The question is at which biaxial strain in the (010) plane the volume per atom of NbW2Mo3 (Cmm2) reaches 15.830 Å³, within 0.050 Å³. Calculations with r2SCAN in VASP are used to answer it. Runs can be carried out at -3, -1.5, 0, +1.5 and +3 %, and at no other setting.

The first setting tried is +1.5 %. It gives 16.382 Å³. The value so far is too high. It is known that stretching a crystal usually gives it more volume. The next run therefore uses 0 %, which gives 16.112 Å³. Drawing a straight line through the two latest points places the target near -1.6 %. The run is made at -1.5 %, the nearest available setting, and gives 15.829 Å³. The target is reached at -1.5 %, where the value is 15.829 Å³. Altogether three runs were made.